For Pt2Si (I4/mmm), we need the thickness of a film with (100) faces at which its mean nearest-neighbour distance comes to 2.4465 Å within 0.0010 Å. We find it with PBE runs in CP2K 2026.2. The available settings are 6, 7.9, 9.9 and 11.9 Å, and runs are limited to these.

First, at 11.9 Å: 2.4667 Å.

Because the first run already sat at one end of the range and came out too high, the search can only move to one side. With 7.9 Å, the result is 2.4606 Å.

Still short of the target, though in the right direction, we continue to 6 Å and get 2.4459 Å.

This lies within the tolerance of the target, so the search ends after three runs.